Among 13 crystals that contain zinc, the question is which has a band gap of 3.2 eV, within 0.1 eV. To answer it, candidates are calculated in turn with RPBE+D3 in VASP. Previous calculations provide the volume per atom of each candidate. They are listed in the table below.

<table>
<tr><th>candidate</th><th>structure</th><th>volume per atom (Å³)</th></tr>
<tr><td>ZnCdSiS4</td><td>Imma</td><td>19.524</td></tr>
<tr><td>Cu2ZnSnSe4</td><td>I-4</td><td>23.122</td></tr>
<tr><td>Mg3ZnO4</td><td>P4/mmm</td><td>9.749</td></tr>
<tr><td>Mg3ZnO4</td><td>Cmmm</td><td>9.738</td></tr>
<tr><td>MgZn2O3</td><td>I-4m2</td><td>12.414</td></tr>
<tr><td>Mg3ZnO4</td><td>R-3m</td><td>9.736</td></tr>
<tr><td>ZnS</td><td>zinc blende</td><td>19.584</td></tr>
<tr><td>Zn2Cd2SiGeS8</td><td>C2/m</td><td>20.002</td></tr>
<tr><td>MgZn2CdSe4</td><td>Pm</td><td>25.221</td></tr>
<tr><td>ZnCdSn2O6</td><td>R3</td><td>12.728</td></tr>
<tr><td>ZnSiN2</td><td>P-6m2</td><td>11.554</td></tr>
<tr><td>ZnSnN2</td><td>P-6m2</td><td>15.060</td></tr>
<tr><td>Mg3ZnO4</td><td>Pm-3m</td><td>9.753</td></tr>
</table>

To choose among the candidates, we use what earlier results for crystals that contain zinc show: a larger volume per atom mostly comes with a smaller band gap. The first candidate is Zn2Cd2SiGeS8, with a band gap of 0.2 eV. That is too low, so the next candidate has a smaller volume per atom: Mg3ZnO4 (R-3m), with 9.736 Å³. It gives 3.2 eV. The search ends with this crystal, after two runs.